Using r2SCAN in VASP, we search for the pressure at which TiSn3Se2S6 (C2) has a lattice parameter b of 7.395 Å, to within 0.004 Å. Calculations are available only at 0, 0.5, 1 and 1.5 GPa.

Starting at 1.5 GPa, we obtain 7.315 Å.

The value so far is too low. Since pressure usually shortens the lattice parameters, the next run used 1 GPa, which gave 7.340 Å.

A straight line through the two most recent points meets the target near -0.10 GPa. The run at 0 GPa, the nearest possible setting, yields 7.394 Å.

With this, the search for 7.395 Å is complete after three runs.